At what biaxial strain in the (001) plane is the strain normal to the plane of CdTe (zinc blende) equal to 3.354 %, within 0.300 %? PBE+D3(BJ) calculations in CP2K 2026.2 give the answer. Runs are possible only at the following settings: -2.4, -1.2, +1.2 and +2.4 %.

Starting at +1.2 % gives -1.702 %. The current value is too low. It is known that a crystal that is stretched in a plane usually gets thinner across it. This points to -1.2 %, and the run there gives 1.651 %.

A straight line through the last two runs reaches the target at about -2.4 %. The nearest available setting is -2.4 %, which gives 3.271 %. That result is close enough to 3.354 %. The search stops after three runs.